Using UPET with PET-OMAD-S, we locate the share of Mg replaced by Ti at which MgB2 (P6/mmm) reaches a bulk modulus of 202.37 GPa to within 4.00 GPa. The available settings are limited to 0, 25, 50, 75 and 100 %.

At 50 %, the first calculation yields 175.45 GPa.

Since one run alone does not reveal the direction and the value is too low, we try 0 % next and obtain 152.73 GPa.

The value moves away from the target. We therefore turn to 75 %, on the opposite side, and obtain 204.32 GPa.

This lies within the tolerance of the target, and the search ends here.